Among 11 crystals of space group P6_3/mmc, one is sought whose elastic constant C13 equals 23.60 GPa to within 5.00 GPa. Candidates are calculated one by one with PBEsol in the unnamed code.

Earlier calculations provide the following volume per atom for the candidates.

| candidate | volume per atom (Å³) |
|---|---|
| Mo3SiC2 | 11.8 |
| Ta2Al3Ir | 15.1 |
| Zr2GaC | 16.6 |
| Nb2GaC | 14.2 |
| Ge | 22.8 |
| BaTaS3 | 22.4 |
| Ti2AlB | 14.7 |
| LaZnSi | 21.7 |
| Zr2RuB | 16.0 |
| CrB2 | 7.7 |
| LiTi2 | 15.8 |

Previous results for crystals of space group P6_3/mmc relate the two properties. Those with a larger volume per atom mostly have a lower elastic constant C13, and this directs the choice.

For the first candidate, Mo3SiC2, the calculated elastic constant C13 is 206.03 GPa.

A value above the target calls for a larger volume per atom. The choice is Ge, whose volume per atom is 22.8 Å³, and its result is 25.07 GPa.

This crystal is the one sought, and the search ends.